We look for the biaxial strain in its plane that brings the film height of Bi2TeSe2 (single layer) to 7.15 Å, to within 0.01 Å, with LDA calculations run in VASP 6.6.1. Runs can be done only at -1.6, -0.8, 0, +0.8 and +1.6 %.

A first calculation at 0 % yields 7.22 Å. Since one run cannot tell which way lowers the value, the next run is at -0.8 %, giving 7.28 Å.

From a straight line through the last two points, the target lies at about +0.93 %. At +0.8 %, the nearest available setting, the run gives 7.15 Å. That meets the target 7.15 Å within the tolerance. Search complete after three runs.